This brief records a search for the share of Se replaced by S that brings the formation energy of SnBi2Se3 (Immm) to -0.1848 eV/atom, to within 0.0030 eV/atom, using PBE as implemented in VASP. The runs were restricted to 0, 33.3, 66.7 and 100 %, and no other settings can be evaluated.

The first run, at 0 %, gives -0.2459 eV/atom. An extreme setting was used for the first run, and the resulting value fell short of the target. The remaining settings all lie on one side of it. Of these, 66.7 % came next and gave -0.1970 eV/atom. The direction was correct, though the step was too small. At 100 %, further on, the value is -0.1856 eV/atom. With this result inside the tolerance, the search stops.